ZrSnSe2S2 (P2/m): density controlled by biaxial strain in the (100) plane

Question: at which biaxial strain in the (100) plane does the density of ZrSnSe2S2 (P2/m) reach 5.16 g/cm³, within 0.01 g/cm³? Calculations with PBE+D3(BJ) in GPAW answer it. The accessible settings are limited to -1.5, 0, +1.5 and +3 %.

A first run at +1.5 % yields 5.00 g/cm³. So far the value is too low, and stretching a crystal usually lowers its density. Hence the next run uses -1.5 %. Result: 5.16 g/cm³. This matches the target of 5.16 g/cm³ within the tolerance, so the search ends after two runs.